Our aim was to identify, among 11 films with (100) faces, a crystal with an ionisation energy of 6.363 eV to within 0.080 eV. Each candidate's ionisation energy was calculated in turn with vdW-DF-C09 in SIESTA. All calculations start from structures that had previously been relaxed with PBE. Previous calculations provide the band gap for all candidates, which are summarised in the table that follows.

| candidate | crystal structure | film | band gap (eV) |
|---|---|---|---|
| Si2GeC(100) | Pmn2_1 | 12.4 Å | 0.23 |
| BaFe2P2O8(100) | P-1 | 4.0 Å | 0.74 |
| ZrHfO4(100) | I-4m2 | 6.0 Å | 3.51 |
| Sc3Al2N5(100) | C2/m | 13.9 Å | 0.91 |
| Sr2ZrTiO6(100) | I4/m | 11.4 Å | 2.94 |
| Cs2S3(100) | Cmc2_1 | 15.7 Å | 1.43 |
| CdSn2O3(100) | C2/m | 4.6 Å | 0.97 |
| ScInO3(100) | C2/m | 11.6 Å | 1.89 |
| TiWO5(100) | Pmn2_1 | 7.6 Å | 2.10 |
| AlGa2As3(100) | Imm2 | 10.2 Å | 0.88 |
| Ge3Sn2(100) | C2/m | 12.5 Å, H-capped | 0.18 |

For films with (100) faces, previous results indicate that the ionisation energy tends to be higher where the band gap is larger, and the choice of the next candidate followed this trend. Our starting point was Sc3Al2N5(100), for which the calculation gave 4.537 eV. With the value below the target, we moved to Sr2ZrTiO6(100), whose band gap of 2.94 eV is larger, and found 5.947 eV. This is too low, so we turned next to a crystal with a larger band gap, namely ZrHfO4(100), whose band gap is 3.51 eV. It gave 6.404 eV. This brought the search to an end after three runs: ZrHfO4(100) gives 6.404 eV, as close to 6.363 eV as required.